Finding the biaxial strain in the (0001) plane that gives SiO2 (P6_222) a chosen volume per atom

Our question: at what biaxial strain in the (0001) plane does the volume per atom of SiO2 (P6_222) reach 14.015 Å³, within 0.020 Å³? We answer it with PBE calculations in VASP. Our choice is limited to -2, -1, 0, +1 and +2 %. Any other setting is outside what we can compute.

Our starting point is -2 %. There the value is 13.784 Å³. We are too low at the moment. Recall that stretching a crystal usually gives it more volume. This points us to 0 %, which gives 14.026 Å³. That is within the tolerance, so the search ends.